## Finding the strain along [0001] under uniaxial stress that gives MgZnO2 (R-3m) a target volume per atom

We search for the strain along [0001] under uniaxial stress that brings the volume per atom of MgZnO2 (R-3m) to 9.338 Å³ ± 0.009 Å³. All runs use PBEsol+D3 in SIESTA. The available settings are -2, -1, 0, +1 and +2 %. No other settings can be run.

The search begins at 0 %, which gives 9.402 Å³. The value so far is too high. Since stretching a crystal usually gives it more volume, the next setting is -2 %. It gives 9.310 Å³.

From a straight line through the last two points, the target lies at about -1.4 %. The run at -1 % gives 9.354 Å³. Between -2 % and -1 % there is no further setting to try. Their results enclose 9.338 Å³, yet neither is within the tolerance. The closer one is -1 %, at 9.354 Å³. A linear estimate places the target near -1.4 %.